Strain along [0001] under uniaxial stress required for a given mean nearest-neighbour distance of NbMoN2 (P-6m2)

Calculations with PET-OMat-S in UPET determine which strain along [0001] under uniaxial stress brings the mean nearest-neighbour distance of NbMoN2 (P-6m2) to 2.181 Å, within 0.001 Å. The available settings are restricted to -1.6, -0.8, 0, +0.8 and +1.6 %.

Starting point: −0.8 %, with a result of 2.178 Å. So far the result is too low. It is known that stretching a crystal usually moves its atoms apart. The next setting is therefore 0 %, and it yields 2.181 Å. That lies within the tolerance, so no further run is needed. Total: two runs.